This search targets a density of states near the Fermi level of 0.4 states/eV per atom, within 0.1 states/eV per atom, among 11 films with (11-20) faces. Each candidate is calculated separately with PBEsol in Quantum ESPRESSO 7.5.

The candidates and their mean nearest-neighbour distance, as obtained in earlier calculations, are:

```
candidate,crystal structure,film,mean nearest-neighbour distance (Å)
RuMo(11-20),WC type,9.6 Å,2.583
NaSr2La3(11-20),–,"12 Å, Na at the surface",3.436
Ti2AlN(11-20),P6_3/mmc,4.4 Å,2.162
TaC(11-20),WC type,9.1 Å,2.158
CoPd(11-20),R-3m,7.9 Å,2.477
Nb2C(11-20),CdI2 type,7.8 Å,2.107
TaMoCN(11-20),P3m1,5.8 Å,2.060
NiCuRu2(11-20),R-3m,6.5 Å,2.468
Ti2CN(11-20),R-3m,6.0 Å,1.998
LaY(11-20),WC type,9.0 Å,3.502
MoB2(11-20),P6/mmm,9.1 Å,1.938
```

Among films with (11-20) faces, previous calculations indicate that those with a larger mean nearest-neighbour distance tend to have a higher density of states near the Fermi level. The search uses this trend.

Starting with TaC(11-20), we obtain a density of states near the Fermi level of 0.6 states/eV per atom. The result exceeds the target. We turn to MoB2(11-20), whose mean nearest-neighbour distance is smaller at 1.938 Å, and obtain 0.5 states/eV per atom. After two runs, MoB2(11-20) satisfies the target with a value of 0.5 states/eV per atom.